A formation energy of −2.23 eV/atom, to within 0.08 eV/atom, is sought among 10 crystals of four elements. Each candidate in turn is calculated with PBEsol in the unnamed plane-wave code. The table below gives the mean nearest-neighbour distance of each candidate, taken from earlier calculations.

```
candidate  structure  mean nearest-neighbour distance (Å)
ZrSi2SnC2       Imm2                                 2.08
WMoSiGe3          Cm                                 2.64
TiAl5WMo      P4/mmm                                 2.74
Zr2NbC2N       P-3m1                                 2.27
Ti6ZnAlC2     P4/mmm                                 2.23
ZrNbPb2O6     P4/mmm                                 2.20
Nb4Si2CN       P-3m1                                 2.30
Hf2TaC2N       P-3m1                                 2.25
Ti4CrMoN6       C2/m                                 2.07
TaNbRuO6        C2/m                                 1.98
```

Among crystals of four elements, a larger mean nearest-neighbour distance has mostly gone with a higher formation energy in earlier results, and the choice of candidates is guided by this. First, TiAl5WMo is calculated, giving a formation energy of −0.18 eV/atom. This is too high, so the next candidate has a smaller mean nearest-neighbour distance: ZrNbPb2O6, with 2.20 Å. It gives −2.25 eV/atom. The search therefore ends here, after two runs, with this crystal as the answer.